Which of 12 crystals of three elements has a Debye temperature of 430.88 K, within 10.00 K? We calculate the Debye temperature with SevenNet-l3i5 in SevenNet, one candidate at a time.

We already have the mean atomic mass for all candidates. They are listed here.

| candidate | structure | mean atomic mass (u) |
|---|---|---|
| Sn2SN2 | Immm | 59.50 |
| GaAlP2 | P-4m2 | 39.66 |
| Zn3Te2S | I-4m2 | 80.57 |
| Ti2GeO6 | C2 | 29.37 |
| TaSbO5 | Amm2 | 54.67 |
| Cs2CdCl4 | I4/mmm | 74.29 |
| Cs2ReCl6 | Fm-3m | 73.86 |
| Fe3Ni3Pt2 | P-4m2 | 91.72 |
| Co2RuMo | P4/mmm | 78.72 |
| HfTiBr6 | Fm-3m | 88.22 |
| ScAlO3 | R3 | 23.99 |
| HfWO5 | Cc | 63.19 |

For crystals of three elements, a higher mean atomic mass mostly means a lower Debye temperature. We use this to choose the next candidate.

First candidate: Sn2SN2. Result: 375.15 K.

This is too low. So the next crystal should have a lower mean atomic mass. We take GaAlP2, with mean atomic mass 39.66 u. It gives 432.22 K.

So GaAlP2 is the answer. Its value of 432.22 K meets the target of 430.88 K.